### Target minimum direct gap search across crystals that contain carbon

Task: among 12 crystals that contain carbon, locate one whose minimum direct gap lies within 0.20 eV of 7.03 eV. Each candidate gets its own PBE+D3(BJ) calculation in SIESTA.

Below, the table gives each candidate with its mean nearest-neighbour distance from earlier calculations.

| candidate | structure | mean nearest-neighbour distance (Å) |
|---|---|---|
| SiC | wurtzite | 1.889 |
| SnC | zinc blende | 2.204 |
| Al4C3 | R-3m | 1.966 |
| Si3PbC4 | Pmm2 | 1.936 |
| Si3SnC4 | Pmm2 | 1.925 |
| SiSnC2 | P6_3mc | 1.965 |
| SiPbC2 | P3m1 | 2.016 |
| LiC | Immm | 1.729 |
| Na2Zn2SeC | P4mm | 2.455 |
| Al2CS | P3m1 | 2.040 |
| CO2 | Ima2 | 1.397 |
| SiC | zinc blende | 1.892 |

Among crystals that contain carbon, a larger mean nearest-neighbour distance mostly goes with a smaller minimum direct gap, according to earlier results. The search uses this to pick candidates.

First candidate: SiC (wurtzite). Its minimum direct gap comes out at 3.95 eV.

Too low. We pick CO2 with a smaller mean nearest-neighbour distance of 1.397 Å and obtain 6.97 eV.

This crystal fits 7.03 eV, so the search closes after two runs.